### Selecting from crystals of space group P3m1 by volume per atom

Goal: among 14 crystals of space group P3m1, find one with a volume per atom of 15.9 Å³ within 0.8 Å³. Each candidate is calculated in turn with CHGNet 0.3.0 using the chgnet package.

The table below lists the mean atomic mass of each candidate, which is already known.

\begin{tabular}{lr}
\hline
candidate & mean atomic mass (u) \\
\hline
Al3SbAs2 & 58.76 \\
Zn2SeS & 60.45 \\
MgZn2CdO4 & 41.43 \\
ScAl7N8 & 21.62 \\
Al2AsP & 39.96 \\
CoCu2AuSn4 & 107.23 \\
TiNbVN3 & 38.96 \\
Zn2CdTe3 & 104.33 \\
CdPbS2 & 95.93 \\
AlCoAg & 64.59 \\
Al2Ga4P3N3 & 38.98 \\
SrCeO3 & 55.15 \\
ZnCdTe2 & 108.25 \\
AlGaSbP & 62.36 \\
\hline
\end{tabular}

For crystals of space group P3m1, a higher mean atomic mass has mostly gone with a larger volume per atom in earlier results. The choice is guided by that.

Starting with Zn2CdTe3 gives 31.6 Å³. That is too high, so a crystal with a lower mean atomic mass is next: MgZn2CdO4, whose mean atomic mass is 41.43 u. It gives 13.5 Å³. Linear estimate: a mean atomic mass near 49.77 u. The closest remaining candidate is SrCeO3 at 55.15 u, which yields 15.8 Å³. This is the crystal that was looked for. It meets 15.9 Å³, and the search needed three runs.